The question addressed here is which pressure gives In2SbP (R3m) a mean nearest-neighbour distance of 2.597 Å, with a tolerance of 0.005 Å. The answer is obtained from PBE calculations in VASP. Runs can be carried out at 0, 2, 4, 6 and 8 GPa only.

A first calculation is carried out at 0 GPa. It gives 2.659 Å. At this stage the result is too high. It is known that pressure usually brings the atoms closer together. The search therefore moves to 4 GPa, where the calculated value is 2.598 Å. This result is within the tolerance, and the search ends after two runs.